### Transverse strain of SrAl2GaSi (P-3m1) as a function of strain along [1-100] under uniaxial stress

At which strain along [1-100] under uniaxial stress does the transverse strain of SrAl2GaSi (P-3m1) come to -0.29 %, within 0.07 %? Calculations with PBE in the unnamed code give the answer. Calculations are available only at the following settings: -2, -1, +1 and +2 %.

A first calculation at -2 % yields 0.69 %. The value so far is too high. Since a crystal that is stretched in one direction usually shrinks across it, the next run moves to -1 %, which gives 0.34 %. A straight line through the two latest points meets the target at roughly +0.8 %, so the next run is at the nearest available setting, +1 %. It yields -0.32 %. That is close enough to the target of -0.29 %, and the search ends after three runs.